I look for the biaxial strain in the (0001) plane that gives Cd2SeS (R-3m) a density of 6.151 g/cm³, within 0.010 g/cm³. Method: PET-OMat-S, run in UPET. Runs are possible at -1.6, -0.8, 0, +0.8 and +1.6 % only.

Starting point -0.8 %. Result: 6.321 g/cm³. Current result: too high. Because stretching a crystal usually lowers its density, the next setting is +0.8 %. It gives 6.202 g/cm³.

The last two points, joined by a straight line, put the target near +1.49 %. Closest available: +1.6 %. It gives 6.145 g/cm³. This result is within the tolerance, so no further runs are needed.